### Which strain along [001] under uniaxial stress gives the volume per atom we want for WMoO6 (P2_1/m)

Goal: find the strain along [001] under uniaxial stress that brings the volume per atom of WMoO6 (P2_1/m) to 14.52 Å³, give or take 0.02 Å³. Method: MACE-MPA-0, code: MACE 0.3.16. Only -3, -1.5, 0, +1.5 and +3 % are available as settings for a run.

A first calculation at +1.5 % yields 14.66 Å³. The current result is too high. It helps to recall that stretching a crystal usually gives it more volume. Following that, we moved to -1.5 %, with a result of 14.48 Å³. Since the results at -1.5 % and +1.5 % bracket the target, we pick 0 %, which lies between them, and get 14.57 Å³. Between the neighbouring settings -1.5 % and 0 % the result passes through 14.52 Å³, but neither run lands within the tolerance. The nearest is -1.5 % with 14.48 Å³. A straight line between the two results puts the crossing at about -0.8 %. No setting is found.